Problem: at which pressure does the density of ZnO (zinc blende) reach 5.95 g/cm³, to within 0.01 g/cm³? We answer this with PET-OMAD-S calculations in UPET. Keep in mind that calculations are available only at 0, 1.5, 3 and 6 GPa, so the answer has to be one of these settings.

The first run, at 0 GPa, gives 5.73 g/cm³. So far the result is too low. Recall that pressure raises the density. Following that, we try 3 GPa next and obtain 5.85 g/cm³. A straight line through the last two runs reaches the target at about 5.5 GPa. The nearest available setting is 6 GPa, which gives 5.95 g/cm³. The target is met within the tolerance, and the search is complete.